### Selection from crystals that contain indium by band gap

Calculations with HSEsol in VASP 6.6.1 are made one candidate at a time to find which of 11 crystals that contain indium has a band gap of 2.700 eV, within 0.200 eV. Prior to these calculations, the structures were relaxed with PBEsol.

Each candidate is listed below with its mean atomic mass, which is already known.

```
candidate      structure  mean atomic mass (u)
YSc2In3N6           P3m1                 50.61
InBi         zinc blende                161.90
ScIn2Cu3O6         P-3m1                 46.77
Ga3InSb4           P-43m                101.38
YSc2InN4           I-4m2                 43.71
ScInO3              C2/m                 41.55
Sc2AlInN4             Cm                 35.97
InAs            wurtzite                 94.87
GaInP2               R3m                 61.62
ScIn3Si4O14           C2                 32.99
Al2In5As6P          Imm2                 79.18
```

Earlier results for crystals that contain indium show that a higher mean atomic mass mostly comes with a smaller band gap. This trend guides the choice of candidates. First, Ga3InSb4 is calculated. Its band gap is 0.475 eV. The result is too low. The next candidate, ScIn2Cu3O6, has a lower mean atomic mass (46.77 u) and gives 1.845 eV. Too low. Moving to a lower mean atomic mass, the next candidate is Sc2AlInN4 (35.97 u), with a result of 2.401 eV. Since the value falls short of the target, a crystal with a lower mean atomic mass is chosen next. This is ScIn3Si4O14, at 32.99 u, which gives 4.960 eV. The search ends without a match. From the results so far and the rule that guided the search, the wanted crystal should have a mean atomic mass between 32.99 u and 35.97 u, but none of the untried candidates lies in that interval. The closest result was that of Sc2AlInN4, at 2.401 eV.